Using MACE-MPA-0 in MACE 0.3.16, we searched for the share of Ga replaced by Be at which Ga3SbAs2 (Cm) has a lattice parameter a of 13.68 Å, within 0.01 Å. Only 0, 5.56, 8.33 and 16.67 % are available as settings for the runs.

The run at 5.56 % gives 13.72 Å. Since the result is too high, we tried 16.67 % to see the trend. It gives 13.59 Å. A straight line through the last two runs reaches the target at about 9.0 %. The nearest available setting is 8.33 %, which gives 13.68 Å. This lies within the tolerance, which ends the search after three runs.